We searched 13 crystals with the rock-salt structure for a maximum zone-centre phonon frequency without LO shift of 179.89 cm⁻¹ (tolerance 10.00 cm⁻¹), calculating one candidate after another with SevenNet-0 in SevenNet.

From earlier calculations, the candidates have the following bulk moduli:

| candidate | bulk modulus (GPa) |
|---|---|
| TaC | 318.8 |
| NbC | 295.5 |
| MgO | 129.9 |
| ZrN | 262.7 |
| HfN | 280.4 |
| ScP | 91.9 |
| PbTe | 37.6 |
| ScSb | 53.2 |
| LaS | 82.0 |
| HfC | 256.7 |
| CdO | 133.3 |
| TiC | 271.5 |
| TiN | 296.4 |

The choice is guided by earlier results for crystals with the rock-salt structure: in these, a higher bulk modulus usually comes with a higher maximum zone-centre phonon frequency without LO shift.

1. We began with ScSb, which gives 134.83 cm⁻¹.
2. The result is below the target, so we moved to ScP, whose bulk modulus is higher at 91.9 GPa. It gives 253.86 cm⁻¹.
3. The last two results, taken on a straight line, point to a bulk modulus near 67.9 GPa. Next is LaS, closest at 82.0 GPa. It gives 185.61 cm⁻¹.

This is the crystal sought, so the search ends here.